One candidate at a time, PET-OMAD-S calculations in UPET 0.3.1 give the transverse speed of sound of 11 crystals of space group R3, until one reaches 3.357 km/s within 0.100 km/s. The following table lists the volume per atom for each candidate, taken from earlier calculations.

```
candidate      volume per atom (Å³)
AlGa7Sb2As6                    22.1
Li7BiO6                         9.8
Pd4SeS7                        17.1
Li2MoSnO6                      10.4
Si5GeSnC5                      12.6
Co3PdSi4                       11.3
Co3PtSi4                       11.4
Mg2SiGeO6                       9.3
Co3NiSi4                       10.6
BaSr2Al3Si3H3                  19.1
Ba3Al3Si2GeH3                  20.5
```

In crystals of space group R3, the transverse speed of sound is mostly lower when the volume per atom is larger, as earlier results show. The search uses this trend to pick candidates.

The first run, for Ba3Al3Si2GeH3, yields a transverse speed of sound of 2.942 km/s.

The result is too low, so the next candidate has a smaller volume per atom: BaSr2Al3Si3H3, with 19.1 Å³. It gives 3.313 km/s.

The result is close enough to the target, and the search stops at this crystal.